Sought is the crystal among 8 crystals that contain hydrogen with a Debye temperature of 432.5 K, within 8.0 K. The Debye temperature is calculated one candidate at a time with PBEsol+D3 in SIESTA 5.4.2. From previous calculations, the mean nearest-neighbour distance is available for each candidate. These values are given below.

```
candidate         mean nearest-neighbour distance (Å)
KH (rock salt)                                 2.7843
K3NaH4 (Pm-3m)                                 2.7060
NaH (rock salt)                                2.3668
KNa3H4 (Pm-3m)                                 2.5107
Rb4HCl3 (P4/mmm)                               3.1543
Ca4H3F5 (P-43m)                                2.3316
KNaH2 (P4/mmm)                                 2.6159
Ca4H7F (P-43m)                                 2.3114
```

The choice is guided by a trend seen in earlier results for crystals that contain hydrogen: as the mean nearest-neighbour distance rises, the Debye temperature mostly falls.

A Debye temperature of 525.3 K is obtained for Ca4H3F5, the first candidate. The result is too high. KNa3H4, whose mean nearest-neighbour distance is larger at 2.5107 Å, follows and gives 431.6 K. With two runs made in total, this crystal is identified as the one sought.